## Finding the share of S replaced by Te that gives GaS (single layer) a chosen lattice parameter a

What share of S replaced by Te brings the lattice parameter a of GaS (single layer) to 3.721 Å? We accept anything within 0.030 Å and find it with PET-OMat-S calculations in UPET 0.3.1. The list of possible settings is short: 0, 16.7, 66.7, 83.3 and 100 %. Nothing outside that list can be run.

At 66.7 %, our first calculation comes out at 3.968 Å. The value is above the target, and one point doesn't show us the direction. A second run at 100 % gives 4.147 Å. From the last two runs, a linear estimate says about 21 %. We go to 16.7 %, as close as we can get, and the result is 3.714 Å. That falls within the tolerance, so we are done.

Laid out in order, the runs look like this.

| share replaced (%) | a (Å) |
|---|---|
| 66.7 | 3.968 |
| 100 | 4.147 |
| 16.7 | 3.714 |